## Searching crystals that contain carbon for a target cohesive energy

The target is a cohesive energy of 5.6 eV/atom, within 0.1 eV/atom, and the candidates are 12 crystals that contain carbon. Calculations with RPA@HF in VASP are run for one candidate after another. The crystal structures used here were relaxed beforehand with HSE06.

For all candidates, the mean atomic mass is available before the search begins. The values are as follows.

| candidate | mean atomic mass (u) |
|---|---|
| SiC (wurtzite) | 20 |
| BeCN2 (I-42d) | 12 |
| GeSiC2 (P-4m2) | 31 |
| ZnCN2 (R-3m) | 26 |
| AgTeCN (R3m) | 65 |
| AgCSN (R3m) | 41 |
| CdCN2 (R-3m) | 38 |
| HgCN2 (R-3m) | 60 |
| GeSnC2 (P-4m2) | 54 |
| Si6GeC5 (P31m) | 25 |
| MgCN2 (R-3m) | 16 |
| MgZnC2N4 (P2/m) | 21 |

The choice of candidates is guided by earlier results for crystals that contain carbon: there, a higher mean atomic mass mostly comes with a lower cohesive energy.

1. The search begins with AgTeCN, which gives 3.6 eV/atom.
2. The last result falls short of the target, so Si6GeC5 is calculated next, with a lower mean atomic mass of 25 u. It gives 5.5 eV/atom.

This crystal is the one that was looked for, so the search ends here.